At which pressure does the mean nearest-neighbour distance of Zn2CdP2 (P-42m) come to 2.409 Å, within 0.008 Å? We answer this with PBEsol runs in VASP 6.6.1. The only settings we can calculate are 0, 5, 10 and 15 GPa.

We start at 5 GPa and get 2.431 Å.

So far the value is too high, and pressure usually brings the atoms closer together. This points to 10 GPa as the next setting. It gives 2.393 Å.

Neither 5 GPa nor 10 GPa gives a result within the tolerance of the target value, although 2.409 Å lies between them and the two settings are neighbours. 10 GPa is closer, at 2.393 Å. Drawing a straight line between the two results, the target falls at about 7.9 GPa.